## Selecting from crystals that contain aluminium a crystal with a chosen minimum optical phonon frequency

The task is to find which of 11 crystals that contain aluminium has a minimum optical phonon frequency of 42.4 cm⁻¹, within 1.0 cm⁻¹. The minimum optical phonon frequency is calculated with PET-OMAD-S in UPET, one candidate at a time. What we know in advance is the mean atomic mass of each candidate, shown in the table below.

| candidate | structure | mean atomic mass (u) |
|---|---|---|
| Al6Sb5As | Pm | 70.47 |
| AlGaIn6P8 | Pm | 64.59 |
| AlIn2As3 | P3m1 | 80.23 |
| AlIn2As2N | Cm | 70.08 |
| AlGaIn2Sb4 | Pmm2 | 101.67 |
| AlGa2In2As5 | Imm2 | 77.07 |
| Ta2Al5Ag | P4/mmm | 75.58 |
| Ti3V3Al2C4 | P3m1 | 33.20 |
| AlGa3In4N8 | Pm | 50.47 |
| AlAgO2 | P6_3/mmc | 41.71 |
| Al2Se3 | R-3c | 58.18 |

Within crystals that contain aluminium, earlier results show a higher mean atomic mass mostly paired with a lower minimum optical phonon frequency, and this is what guides the choice here.

First we calculate AlGa3In4N8, which gives 76.3 cm⁻¹. Too high. Following the rule of thumb, we choose AlGa2In2As5, whose mean atomic mass of 77.07 u is higher, and find 42.9 cm⁻¹. This crystal is therefore the one we were looking for.